Goal: a volume per atom of 32.0 Å³, within 0.7 Å³, among 9 crystals that contain potassium. Candidates are run singly with PBE+D3 in Quantum ESPRESSO 7.5.

Known mean atomic mass for all candidates is listed below.

| candidate | structure | mean atomic mass (u) |
|---|---|---|
| KZnCO3F | P-6m2 | 26.21 |
| K2ZnPbAs2 | P-6m2 | 83.44 |
| KH | rock salt | 20.05 |
| K2CaC2O6 | R-3m | 21.66 |
| K2AuP | Cmcm | 76.53 |
| K2ZnHgAs2 | P-6m2 | 82.33 |
| KS | P-62m | 35.58 |
| KCl | rock salt | 37.27 |
| CsKAgSbCl6 | F-43m | 61.43 |

Among crystals that contain potassium, a higher mean atomic mass has mostly gone with a larger volume per atom in earlier results. The search uses this to choose candidates.

Candidate one, KZnCO3F, yields 12.9 Å³.

K2ZnHgAs2 follows, chosen for its higher mean atomic mass of 82.33 u. Result: 28.8 Å³.

The value is too low. K2ZnPbAs2, whose mean atomic mass is higher at 83.44 u, gives 31.6 Å³.

With this result inside the tolerance, this crystal is the answer. The search ends.